The target is an effective electron mass of 0.640 mₑ, within 0.020 mₑ. There are 14 crystals that contain lead to choose from. Candidates are calculated one by one, using AM05 in SIESTA 5.4.2.

Earlier calculations give the minimum direct gap of each candidate. The table lists them.

```
candidate    structure  minimum direct gap (eV)
Sr2HfPbO6         I4/m                    2.043
PbTe         rock salt                    0.805
InPbI3            Cmcm                    1.837
HfSnPb2O6         I4mm                    2.647
MgPbS2            P3m1                    1.761
LaTa3Pb3O12        R3m                    2.988
Pb2SeS           P-4m2                    0.949
TiSnPb2O6        Fm-3m                    2.488
CdPbSeS            R3m                    0.929
MgHfTiPbO6       F-43m                    1.862
ZnPbTe2            R3m                    1.525
ZnCdPbSe3         P3m1                    1.519
CdSnPb2Se4         R3m                    0.316
Sr2ZrPbO6       P4/mmm                    0.823
```

Earlier results for crystals that contain lead show a trend. Those with a larger minimum direct gap mostly have a larger effective electron mass. This guides the choice.

Sr2ZrPbO6 is calculated first. The result is 0.192 mₑ.

The value falls short. So the search moves to a larger minimum direct gap. Next is LaTa3Pb3O12, with 2.988 eV. It yields 0.636 mₑ.

The search ends here. This crystal is the one sought.